The question was at which share of Mg replaced by Cd the lattice parameter a of Mg3As2 (Pn-3m) would come to 6.253 Å, with a tolerance of 0.010 Å. Calculations with r2SCAN in VASP 6.6.1 were used to answer it. Only the settings 0, 16.7, 50, 83.3 and 100 % were accessible to the calculations.

Starting at 100 %, the calculation returned 6.385 Å. The first result, obtained at the end of the available range, was too high. Only one direction was left to search, and 50 % was tried next. It gave 6.247 Å. The value fell within the tolerance around the target of 6.253 Å, which ended the search.